Using CP2K 2026.2 at the PBEsol level, we searched for the biaxial strain in the (001) plane giving Zr2TaNbN4 (Pmm2) a volume per atom of 11.419 Å³, within 0.030 Å³. The settings open to us are limited to -1, 0, +1 and +2 %.

Starting at +2 %, we obtain 11.480 Å³. At this stage the value is too high. Given that stretching a crystal usually gives it more volume, the next setting is 0 %, at 11.168 Å³.

Between 0 % and +2 % the target must be crossed, so +1 % comes next. It gives 11.322 Å³. 11.419 Å³ falls between the results for +1 % and +2 %, two adjacent settings, but neither result is within the tolerance, so no setting qualifies. The best is +2 %, with 11.480 Å³. A straight line between them meets the target at roughly +1.6 %.